## Matching a wanted volume per atom within crystals of space group F-43m

I wanted to find, among 12 crystals of space group F-43m, one with a volume per atom of 11.235 Å³ give or take 0.400 Å³. Each candidate was calculated in turn with PBE in SIESTA 5.4.2.

These are the candidates and their mean atomic mass, which I already had.

\begin{tabular}{lr}
\hline
candidate & mean atomic mass (u) \\
\hline
Zn2HgSn & 112.5 \\
Li2GaAu & 70.1 \\
TiSiO4 & 23.3 \\
LuYMgOs & 119.6 \\
Cu2AgSn & 88.4 \\
MgZnRh4O8 & 45.0 \\
MgCu4Sn & 66.2 \\
ZrHfNb4 & 106.9 \\
Mn2NiSi & 49.2 \\
MnCoNiGe & 61.3 \\
HfZn4SnO8 & 49.1 \\
Mg2GaTl & 80.7 \\
\hline
\end{tabular}

In earlier results for crystals of space group F-43m, the ones with a higher mean atomic mass mostly had a larger volume per atom, which is what I used here.

I started with HfZn4SnO8, which gives 12.034 Å³.

This is too high, so a crystal with a lower mean atomic mass is next: MgZnRh4O8, with 45.0 u. It gives 11.541 Å³.

This is the one, and the search ends here.